Which of 11 crystals of three elements has a maximum zone-centre phonon frequency without LO shift of 1028.14 cm⁻¹, within 30.00 cm⁻¹? To answer this, we calculated the maximum zone-centre phonon frequency without LO shift of the candidates one at a time, with PET-OMAD-S in UPET.

Earlier calculations have already given the volume per atom for every candidate, and these values are collected in the following table.

```
candidate  structure  volume per atom (Å³)
ZrTiN           Cmmm                13.819
Ca2AsH        P4/mmm                21.189
AlCuS2         I-42d                18.047
NbCu3Se4       P-43m                21.803
Sc2AlN3       I4/mmm                10.326
ZrCO4       I4_1/amd                 9.297
LiAl2Cu      Heusler                13.363
InB2N3        Cmc2_1                 8.300
SrCuO2        P4/mmm                12.931
HfAlAu2      Heusler                17.459
HfTaC2          R-3m                11.503
```

Since earlier work on crystals of three elements found that a larger volume per atom usually accompanies a lower maximum zone-centre phonon frequency without LO shift, the candidates were chosen with this in mind.

We began with NbCu3Se4 and obtained a maximum zone-centre phonon frequency without LO shift of 307.88 cm⁻¹. With the value below the target, we moved to ZrCO4, whose volume per atom of 9.297 Å³ is smaller, and found 979.95 cm⁻¹. A straight line through the last two results puts the target at a volume per atom of about 8.400 Å³. Of the remaining candidates, InB2N3 comes nearest with 8.300 Å³, and it gave 1032.26 cm⁻¹. The target of 1028.14 cm⁻¹ is therefore met by InB2N3, with a value of 1032.26 cm⁻¹, and three runs were needed to find it.